A target maximum zone-centre phonon frequency without LO shift among crystals of three elements

Among 15 crystals of three elements, a crystal with a maximum zone-centre phonon frequency without LO shift of 828.9 cm⁻¹ within 20.0 cm⁻¹ is sought. The maximum zone-centre phonon frequency without LO shift is calculated for one candidate at a time, with SevenNet-l3i5 in SevenNet. Known values of mean atomic mass for all candidates are given in the following table.

| candidate | structure | mean atomic mass (u) |
|---|---|---|
| Na2OsSe4 | P-62m | 79 |
| LiBS2 | P3m1 | 20 |
| CrMoN2 | P4/mmm | 44 |
| ZrHf3N4 | R-3m | 85 |
| Al2Cu3Ag3 | R-3m | 71 |
| Ti3TaO8 | Immm | 38 |
| HfZnO3 | R3c | 58 |
| Cd3SiO | Pm-3m | 76 |
| InCuO2 | R3m | 53 |
| SrHfP2 | R-3m | 82 |
| CdFe2Ru | Heusler | 81 |
| Mn2GeO4 | spinel | 35 |
| Mg5Te4S | R3m | 66 |
| GaInSb2 | R-3m | 107 |
| K2CaF4 | I4/mmm | 28 |

For crystals of three elements, earlier results indicate that the maximum zone-centre phonon frequency without LO shift is mostly lower where the mean atomic mass is higher. Candidates are chosen accordingly.

Calculation of the first candidate, HfZnO3, yields 726.7 cm⁻¹.

A lower mean atomic mass is sought because the last value is too low. The candidate CrMoN2 (44 u) is taken and gives 486.6 cm⁻¹.

The result for CrMoN2 moved away from the target, against the rule of thumb, so the mean atomic mass is not all that counts. The search is continued. With the result too low, LiBS2 is calculated next, as its mean atomic mass of 20 u is lower. The value obtained is 830.9 cm⁻¹.

This result is close enough to 828.9 cm⁻¹, and the crystal is taken as the one sought. In total, three runs were made.